Target: a shear modulus of 43.58 GPa, within 0.70 GPa, among 12 crystals of space group Pm that contain phosphorus. Candidates are run one by one with PET-MAD-S 1.6 in UPET.

Candidates and their mean nearest-neighbour distance, known from earlier calculations:

| candidate | mean nearest-neighbour distance (Å) |
|---|---|
| Al2Ga4Sb2PN3 | 2.0746 |
| Al2Ga2PN3 | 1.9825 |
| AlGa5As3P3 | 2.3951 |
| Al2In2As3P | 2.4694 |
| In6Sb3As2P | 2.6632 |
| Ga10SbAs2P7 | 2.3794 |
| Al2Ga3InAs4P2 | 2.4184 |
| Al2Ga3In2BP8 | 2.2943 |
| Y2GaBP4 | 2.2845 |
| Al3GaP4 | 2.3671 |
| Al2GaInP4 | 2.3842 |
| AlGa5As3PN2 | 2.1685 |

The choice is guided by earlier results for crystals of space group Pm that contain phosphorus: where the mean nearest-neighbour distance is larger, the shear modulus is mostly lower.

The search starts with Al2In2As3P, which gives 34.25 GPa. Below the target. A smaller mean nearest-neighbour distance is tried with Al3GaP4 (2.3671 Å), which gives 48.43 GPa. On a straight line through the last two points, the target lies near a mean nearest-neighbour distance of 2.4021 Å. AlGa5As3P3 (2.3951 Å) is nearest and yields 44.06 GPa. This crystal is the one looked for, found after three runs.